# Finding the pressure at which TiSnPb2O6 (P4/mmm) reaches a given volume per atom

We wish to determine the pressure for which TiSnPb2O6 (P4/mmm) has a volume per atom of 12.92 Å³, allowing a tolerance of 0.05 Å³. Each trial is a calculation with PBE, carried out in VASP 6.6.1. The search is restricted to the settings at which runs can be performed, namely 0, 5, 10 and 15 GPa.

Starting at 0 GPa, we obtain 13.29 Å³. As the value found so far is too high and pressure lowers the volume per atom, the search continues with 10 GPa. The result at this setting is 12.57 Å³. From a linear estimate based on the last two runs, the target should be reached at about 5.1 GPa. The run at 5 GPa, the nearest possible setting, gives 12.90 Å³. This agrees with the target within the tolerance, and the search concludes.